**Search over pressure for the density of BiVO4 (I4_1/a)**

Sought: the pressure that gives BiVO4 (I4_1/a) a density of 6.95 g/cm³ ± 0.02 g/cm³. Method: r2SCAN. Program: the unnamed code. Calculations are available only at -2, -1, 0, 0.9, 1.8, 2.1, 15, 30 and 45 GPa.

Starting at 0 GPa, the value obtained is 7.06 g/cm³.

The result is too high. The next setting, -2 GPa, was taken on the side indicated by the fact that pressure raises the density. It gave 6.95 g/cm³. This is within the tolerance of the target, and the search ends.